Among 11 crystals that contain fluorine, which one has a band gap of 3.504 eV, within 0.300 eV? To answer this, we calculate the band gap with r2SCAN in VASP 6.6.1, one candidate after another. The structures used here come from an earlier relaxation with PBEsol. Each candidate is listed with its mean atomic mass, which is known beforehand.

| candidate | structure | mean atomic mass (u) |
|---|---|---|
| KCaF3 | cubic perovskite | 27 |
| RbF | rock salt | 52 |
| Cs2NaMnF6 | Fm-3m | 46 |
| LuSeF | R-3m | 91 |
| Mg2MoAs2F | P-6m2 | 52 |
| Na4ClF3 | Pm-3m | 23 |
| CsRbMnF6 | F-43m | 43 |
| Sr4Cl7F | P-43m | 51 |
| K4ZrHfF12 | C2 | 36 |
| Sn2NClF4 | Pmmm | 45 |
| KAsF4 | Pmn2_1 | 32 |

Among crystals that contain fluorine, a higher mean atomic mass mostly goes with a smaller band gap. We use this to guide the search.

1. A first calculation, for Na4ClF3, gives a band gap of 6.423 eV.
2. Too high. We move to a higher mean atomic mass and select CsRbMnF6, with 43 u. There the value is 3.565 eV.

The result matches the target of 3.504 eV. This crystal is the one sought.